I search for the strain along [0001] under uniaxial stress that gives CdAs2O6 (P-31m) a density of 5.84 g/cm³ (tolerance 0.01 g/cm³), calculating with PBEsol in VASP. Runs are possible at 0, +0.75, +1.5 and +2.25 % only, so I have to work with those points.

The first setting I try is 0 %. Result: 5.90 g/cm³. The value so far is too high. Since stretching a crystal usually lowers its density, I moved to +0.75 %, which gives 5.87 g/cm³. A straight line through the last two runs reaches the target at about +1.50 %. The nearest available setting is +1.5 %, which gives 5.84 g/cm³. Close enough to 5.84 g/cm³. I stop the search after three runs.

The table below gives every run in the order it was made.

| strain (%) | density (g/cm³) |
|---|---|
| 0 | 5.90 |
| 0.75 | 5.87 |
| 1.5 | 5.84 |